At which share of Ni replaced by Pt does the Poisson's ratio of NiSi2 (fluorite) come to 0.36, within 0.01? We answer this with PET-OMAD-S runs in UPET. The only settings we can calculate are 0, 25, 75 and 100 %.

First run at 100 %: 0.43. The value from the first run, at an end of the range, is too high. The search therefore continues on the remaining side with 75 %, and the result is 0.42. Right direction, too short a step. The next run at 0 % gives 0.36. The value is close enough to 0.36, so the search closes after three runs.